The task is to find, among 9 crystals that contain oxygen, a crystal with an electronic permittivity of 7.120 to within 0.200. Each candidate is calculated in turn with LDA in Quantum ESPRESSO 7.5. All structures had previously been relaxed with PBEsol, a different method from the one used for the properties. The minimum direct gap of each candidate is known from earlier calculations and is listed in the following table.

```
candidate,structure,minimum direct gap (eV)
ScBiO3,P3m1,1.37
PbTiO3,P4mm,2.18
Al2O3,R-3,5.85
ZrO2,I4_1/amd,4.08
BeO,rock salt,8.78
BaTiB2O6,R-3,2.57
SrHfO3,R3m,4.06
SiO2,P3_121,5.90
Al2CO,P-6m2,1.71
```

The choice of candidates was guided by earlier results for crystals that contain oxygen, in which a larger minimum direct gap mostly came with a lower electronic permittivity.

1. The first calculation, for BaTiB2O6, yields 4.198.
2. The result is below the target, so ScBiO3, with a smaller minimum direct gap of 1.37 eV, is calculated next and gives 6.989.

The search thus ends with this crystal as the one that was sought.